# Finding the biaxial strain in the (001) plane that gives Al2Ni9Pd (P4/mmm) a wanted mean nearest-neighbour distance

Here we search for the biaxial strain in the (001) plane that gives Al2Ni9Pd (P4/mmm) a mean nearest-neighbour distance of 2.5266 Å, within 0.0040 Å, using EAM in LAMMPS. Keep in mind that runs can be done at -3, -2, -1 and 0 % and nowhere in between.

A first run at -1 % gives 2.5505 Å.

So far the result is too high. We know that stretching a crystal usually moves its atoms apart, so we move to -2 % and get 2.5247 Å.

The result is within the tolerance, so no more runs are needed. The search took two runs.

Between the runs, exactly 2.5266 Å would lie at about -1.93 %, by interpolation.